This entry records a search among 10 crystals of space group P-6m2 for a mean nearest-neighbour distance of 1.8653 Å, within 0.0090 Å. I run PBEsol+D3(BJ) in VASP 6.6.1 for one candidate at a time.

Below are the candidates with their known mean atomic mass.

```
candidate  mean atomic mass (u)
ZnIn2GeO6                    46
KCdCClO3                     35
ZnSnN2                       53
ZnIn2SiO6                    42
AlB2N3                       15
MgSiN2                       20
KCdCO3F                      33
CdSiN2                       42
ZnIn2SnO6                    51
ZnGeN2                       42
```

I rely on a trend seen in earlier results for crystals of space group P-6m2: those with a higher mean atomic mass mostly have a larger mean nearest-neighbour distance.

My first calculation is for MgSiN2. The result is 1.8491 Å. That is too low, so I take a crystal with a higher mean atomic mass: KCdCO3F, with 33 u. It gives 1.7533 Å. The rule of thumb fails for KCdCO3F: the result moved away from the target. Clearly the mean atomic mass is not all that matters. I keep searching. To bring the value up I go to a higher mean atomic mass: ZnIn2SiO6 at 42 u gives 1.8976 Å. Too high, so I move to a lower mean atomic mass and pick KCdCClO3 (35 u). The result is 1.8700 Å. So this is the one, found after four runs.